We want to know at which share of K replaced by Cs the lattice parameter c of KTlO (C2/m) comes to 6.3860 Å, give or take 0.0100 Å. The calculations were done with PBEsol in the unnamed code. I should say that runs are possible at 0, 25, 50, 75 and 100 % and at nothing in between.

Starting at 0 %, the result was 6.2336 Å. Next comes 25 %, with a result of 6.3109 Å. The reason for this choice is that the first run, at an end of the available settings, gave a value that was too low, which leaves only one side open. A straight line through the last two runs reaches the target at about 49 %. The nearest setting available is 50 %, which gave 6.3813 Å. This result is close enough to 6.3860 Å, so no further runs are needed. The search took three runs in total.